## Finding a target linear thermal expansion coefficient at 300 K among crystals of two elements

Which of 10 crystals of two elements has a linear thermal expansion coefficient at 300 K of 9.89 ×10⁻⁶/K, within 0.90 ×10⁻⁶/K? The linear thermal expansion coefficient at 300 K is calculated for one candidate at a time, with PBEsol in VASP. For each candidate, the Debye temperature has already been calculated. These values are collected in the following table.

```
candidate     structure  elastic Debye temperature (K)
Rb2Se      antifluorite                            140
HfCd             P4/nmm                            215
Ta3Nb             Fm-3m                            264
WP              WC type                            476
TiSi               Cmcm                            640
VPd2               Immm                            410
K2Se       antifluorite                            192
SrSi               Cmcm                            334
ZnS              P6_3mc                            356
Pt3Sn        Cu3Au type                            260
```

Earlier results for crystals of two elements show that those with a higher Debye temperature mostly have a smaller linear thermal expansion coefficient at 300 K. This guides the choice of the next candidate.

The calculation for TiSi, the first candidate, yields 7.64 ×10⁻⁶/K. The value is below the target, which points to a lower Debye temperature. Accordingly, VPd2 (Debye temperature 410 K) is calculated and gives 9.45 ×10⁻⁶/K. This crystal is therefore the one that was sought, and the search ends here.